Goal: a density of 7.58 g/cm³ for Pb6SeS5 (C2/m), within 0.01 g/cm³, by varying the biaxial strain in the (010) plane. All runs use PET-OMat-S in UPET. Only the settings -1.5, -0.75, 0, +0.75 and +1.5 % are available for runs.

The search starts at 0 % with a result of 7.44 g/cm³. The value is too low, and stretching a crystal usually lowers its density. The next setting is therefore -0.75 %, with a result of 7.51 g/cm³. From a straight line through the last two results, the target lies near -1.50 %. At -1.5 %, the closest available setting, the result is 7.58 g/cm³. This meets the target 7.58 g/cm³ within the tolerance. The search ends here, after three runs.